Take 15 crystals that contain tin. We're looking for a longitudinal speed of sound of 4.20 km/s, to within 0.10 km/s. We compute one candidate at a time, with r2SCAN in VASP.

The table lists the mean atomic mass for each candidate. We have those numbers already.

| candidate | mean atomic mass (u) |
|---|---|
| SnSb (rock salt) | 120 |
| AuSn (NiAs type) | 158 |
| Si3SnO8 (Pmmm) | 28 |
| GeSn (NiAs type) | 96 |
| Sn4S7O (R3m) | 60 |
| BeSnSb2 (I-42d) | 93 |
| SiSn (I2_12_12_1) | 73 |
| SnO2 (Fd-3m) | 50 |
| Si3Sn (P-4m2) | 51 |
| Sn2SeO3 (R-3m) | 61 |
| Sn2SbI (P-6m2) | 122 |
| Al3Ni4Sn (Im-3m) | 54 |
| Si3Sn (Fmm2) | 51 |
| GeSnS4 (P222_1) | 53 |
| CsSnCl3 (cubic perovskite) | 72 |

Here is a useful trend. Among crystals that contain tin, when the mean atomic mass is higher, the longitudinal speed of sound is mostly lower. Earlier results show this. We follow it.

We start with SiSn. Its longitudinal speed of sound comes out at 5.13 km/s. That's above the target. We go for a higher mean atomic mass: BeSnSb2, with 93 u. Result: 4.24 km/s. Good. This is the crystal we wanted.